The task is to determine the share of Cd replaced by Hg that brings the reflectance at 589 nm of CdS (rock salt) to 25.88 % ± 0.40 %, by calculations with r2SCAN+rVV10 in VASP 6.6.1. No setting other than 0, 25, 50, 75 and 100 % is available for a run.

At 100 %, the starting point, the result is 34.31 %. A value too high at the extreme setting leaves settings on one side only. Of these, 50 % comes next. Its result is 29.77 %. The last two runs, joined by a straight line, meet the target near 7 %. Of the available settings, 0 % is closest. It gives 26.15 %. The search ends here, after three runs. The result is within the tolerance.